The question considered here is at which share of O replaced by S the mean nearest-neighbour distance of Y2O3 (Pbcn) reaches 2.49 Å, to within 0.02 Å. It is answered by calculations with PBEsol in VASP 6.6.1. The available settings are restricted to 0, 16.7, 50, 83.3 and 100 %, and no intermediate values can be computed.

A first calculation at 50 % yields 2.30 Å. As the result is too low and its dependence on the setting is not yet known, a second run is carried out at 16.7 %. The value obtained is 2.24 Å. The preceding step led away from the target. At 83.3 %, on the other side, the value obtained is 2.48 Å. The result is thus close enough to the target, and the search is complete after three runs.